### Adjusting pressure to bring Sr4ScNbSe8 (C2/m) to a target lattice parameter a

I search for the pressure that gives Sr4ScNbSe8 (C2/m) a lattice parameter a of 15.82 Å (tolerance 0.03 Å), calculating with PET-OMAD-S in UPET 0.3.1. Runs are possible at 0, 2, 4 and 6 GPa only, so I have to work with those points.

At 0 GPa the first run gives 16.23 Å.
Pressure usually shortens the lattice parameters. With the current value too high, that points me to 2 GPa, and the run there gives 16.03 Å.
From a straight line through the last two runs the target should lie at about 4.1 GPa. At 4 GPa, the closest I can use, I get 15.84 Å.
That is within the tolerance, so I stop here after three runs.